Target: an electron affinity of 3.0 eV for Ge (diamond), within 0.1 eV, set by thickness of a hydrogen-capped film with (110) faces. Runs use PBEsol in GPAW. The accessible settings are limited to 4, 8, 12.1 and 16.1 Å.

Starting at 16.1 Å gives 3.8 eV. The first run used an extreme setting and gave a value that is too high, which leaves settings on one side only. The next is 8 Å, giving 3.5 eV. Not far enough yet. Continuing to 4 Å gives 3.1 eV. The result is within the tolerance, so the search stops here, after three runs.